Which of the crystals that contain arsenic has the wanted band gap

Which of the 10 crystals that contain arsenic has a band gap of 1.203 eV, within 0.050 eV? We calculate the band gap of one candidate after another with r2SCAN in the unnamed code. The following table gives the mean nearest-neighbour distance of every candidate, as found in earlier calculations.

| candidate | mean nearest-neighbour distance (Å) |
|---|---|
| CdPbAs2 (I-42d) | 2.68 |
| Al5In2Sb3AsP3 (Cm) | 2.49 |
| MgAs2O6 (C2/m) | 1.72 |
| Ru2AsSe (Pmm2) | 2.48 |
| Ga6SbAsP4 (Cm) | 2.39 |
| GaIn7Sb7As (Cm) | 2.75 |
| Nb8As3P5 (Cm) | 2.55 |
| AlIn4As2P3 (R3m) | 2.52 |
| SrPtAs (P6_3/mmc) | 2.75 |
| In5AsP3N (Imm2) | 2.47 |

Since earlier results for crystals that contain arsenic show that a larger mean nearest-neighbour distance mostly comes with a smaller band gap, we choose the next candidate with this in mind. The first candidate is Nb8As3P5, whose band gap comes out at 0.000 eV. The result is too low, so we pick Ga6SbAsP4, which has a smaller mean nearest-neighbour distance of 2.39 Å. Its calculation gives 1.179 eV. We have therefore found the crystal in question and can stop here.